For In2CuSe3Br (P1), we look for the strain along [100] under uniaxial stress that gives a volume per atom of 29.233 Å³ within 0.010 Å³. Each run is a calculation with MACE-MPA-0 in MACE 0.3.16. Runs are available at -1, 0, +1 and +2 % and at no other settings.

The run at −1 % serves as a starting point and gives 29.047 Å³. The value obtained so far is too low. Since stretching a crystal usually gives it more volume, the next run uses +1 %, which gives 29.232 Å³. This result lies within the tolerance of the target, and the search ends here.